We search 8 films that contain zinc for one with a surface energy of 1.03 J/m², allowing 0.08 J/m² either way. Each candidate is calculated on its own, with SevenNet-0+D3(BJ) in SevenNet. From earlier calculations we already know the mean nearest-neighbour distance of each candidate. Here they are:

| candidate | crystal structure | film | mean nearest-neighbour distance (Å) |
|---|---|---|---|
| ZnGaTlO4(11-20) | R3m | 6.8 Å | 1.97 |
| Zn5Te2Se2S(11-20) | R3m | 6.1 Å | 2.43 |
| Mg2ZnO3(001) | Immm | 9.1 Å | 2.05 |
| MgZnO2(11-20) | P3m1 | 8.2 Å | 1.94 |
| ZnCdSe2(11-20) | P3m1 | 6.2 Å | 2.48 |
| ZnCdTeSe(11-20) | R3m | 6.6 Å | 2.52 |
| ZnSiN2(11-20) | R-3m | 7.1 Å | 1.91 |
| ZnO(110) | zinc blende | 4.8 Å | 1.91 |

We can use a trend seen in earlier results for films that contain zinc. Those with a larger mean nearest-neighbour distance mostly have a lower surface energy, which tells us where to look.

1. First we calculate ZnO(110) and get a surface energy of 1.18 J/m².
2. To bring the value down, we go to a crystal with a larger mean nearest-neighbour distance: ZnGaTlO4(11-20), at 1.97 Å. This gives 0.99 J/m².

That is the crystal we wanted. The search ends here.